Target: a lattice parameter b of 6.5155 Å for ZrSi2PbO8 (Pmmm), within 0.0060 Å, to be reached by adjusting the pressure. Runs use PBE in Quantum ESPRESSO. Possible settings: 0, 2.5, 5, 7.5 and 10 GPa only.

First run at 0 GPa gives 6.5858 Å. Pressure usually shortens the lattice parameters. With the current value too high, that points to 2.5 GPa, which gives 6.5497 Å.

A linear estimate from the last two runs points to about 4.9 GPa. The closest available setting, 5 GPa, gives 6.5175 Å. The search ends with this run, as the result lies within the tolerance.

Full run list, in order:

| pressure (GPa) | b (Å) |
|---|---|
| 0 | 6.5858 |
| 2.5 | 6.5497 |
| 5 | 6.5175 |